# Which share of Cd replaced by Zn gives the wanted lattice parameter a for CdSnO2 (Cm)

Target: a lattice parameter a of 14.05 Å for CdSnO2 (Cm), within 0.05 Å. The setting to vary is the share of Cd replaced by Zn. All runs use PBEsol in VASP 6.6.1. The search is limited to 0, 33.3, 66.7 and 100 %. Runs cannot be made at any other setting.

The first run is at 33.3 %. It gives 14.44 Å. Too high so far. To find the direction, the next run is at 66.7 %. The result is 14.21 Å.

A straight line through the last two runs reaches the target at about 90 %. The nearest available setting is 100 %. It gives 13.94 Å. No available setting reaches 14.05 Å within the tolerance. The target lies between the results of 66.7 % and 100 %, which are neighbours. Of these, 100 % is closer, at 13.94 Å. The line joining the two results meets the target at about 86 %.

The table lists all runs described above. They appear in the order they were made.

```
share replaced (%)	a (Å)
33.3	14.44
66.7	14.21
100	13.94
```